We look for the pressure at which the lattice parameter c of GeO2 (rutile) reaches 2.8731 Å within 0.0008 Å, and answer this with r2SCAN+rVV10 calculations in VASP. The available settings are 0, 2, 4 and 8 GPa, and no others.

The first run, at 0 GPa, gives 2.8764 Å. The current result is too high. It is known that pressure usually shortens the lattice parameters. The search accordingly steps to 4 GPa, where the value becomes 2.8691 Å. Drawing a straight line through the last two results, we expect the target at about 1.8 GPa. The nearest setting, 2 GPa, yields 2.8733 Å. The value falls within the tolerance, and the search concludes here.